One candidate at a time, LDA calculations in GPAW are used to find which of 10 crystals that contain antimony reaches a minimum optical phonon frequency of 40.0 cm⁻¹, to within 2.0 cm⁻¹.

The bulk modulus of each candidate, taken from earlier calculations, is listed below.

```
candidate,structure,bulk modulus (GPa)
Al3SbAs2,P3m1,68
TaFeSb,half-Heusler,204
Ga2InSb3,I-4m2,51
BaCa2Sb2,P-3m1,35
AlGa2SbP2,I-4m2,78
In4SbP3,I-42m,64
In3Sb2P,Imm2,54
Al3Sb2As,I-4m2,59
Al4SbAs2P,P-42m,73
In3SbAs2,I-4m2,56
```

Among crystals that contain antimony, earlier results indicate that a higher bulk modulus mostly goes with a higher minimum optical phonon frequency. The choice of candidates was guided by this.

The search begins with Al3SbAs2, which gives 51.6 cm⁻¹. Too high. Next is In3Sb2P, whose bulk modulus is lower (54 GPa). Result: 41.0 cm⁻¹. The crystal sought is therefore this one. No further candidates were examined.